# Adjusting the share of Si replaced by Al to obtain the required lattice parameter a in TiNiPt2Si4 (Pm)

This section determines, by PBE calculations in VASP 6.6.1, the share of Si replaced by Al that brings the lattice parameter a of TiNiPt2Si4 (Pm) to 5.4872 Å with a tolerance of 0.0030 Å. Calculations can be run only at the following settings: 0, 6.25, 12.5 and 25 %.

At 0 %, the starting point, the result is 5.5110 Å.

Next is 6.25 %, which gives 5.4872 Å. It was chosen because the first run, at an extreme of the range, gave a value above the target, so only one side of the range was left to search. This is within tolerance of the target, so the search ends here.